A crystal with a mean nearest-neighbour distance of 2.0696 Å, within 0.0300 Å, was searched for among 13 crystals of 5 elements. To this end, the mean nearest-neighbour distance was computed with VASP, using r2SCAN, for one candidate at a time. The mean atomic mass of each candidate, which is already known, is listed in the following table.

| candidate | structure | mean atomic mass (u) |
|---|---|---|
| CoNi5PdIrSi8 | Pm | 54.7 |
| CuAgHgSnSe4 | Aem2 | 100.8 |
| Y3Sc3FeSbP | Pm | 67.8 |
| ZrTiSnPb3O9 | Cm | 68.2 |
| Sn7PbTe4Se2S2 | P1 | 110.7 |
| InCuGeSnO6 | R3 | 46.6 |
| CsK3Ti2Ag4Te8 | Amm2 | 99.9 |
| Al2In6Sb2As5P | Imm2 | 87.0 |
| AlGa3InSb4As | Cm | 91.3 |
| SrZrTiPbO6 | Pmm2 | 53.0 |
| TaWMo2Si4Ge4 | Imm2 | 80.0 |
| LaInCu2Te2O2 | P4mm | 83.5 |
| AlCdAgHgTe4 | I-4 | 119.8 |

For crystals of 5 elements, earlier results indicate that the mean nearest-neighbour distance is mostly larger when the mean atomic mass is higher. This relation was applied in selecting the candidates. The first candidate was TaWMo2Si4Ge4, for which a mean nearest-neighbour distance of 2.6475 Å was obtained. The result lay above the target. Accordingly, a candidate with a lower mean atomic mass was selected, namely InCuGeSnO6 (46.6 u), which gave 1.9681 Å. According to a linear estimate, the target corresponded to a mean atomic mass of about 51.6 u. The next candidate was SrZrTiPbO6 (53.0 u), which gave 2.0646 Å. Agreement within the tolerance was thereby obtained, and the search among the crystals was ended after three runs.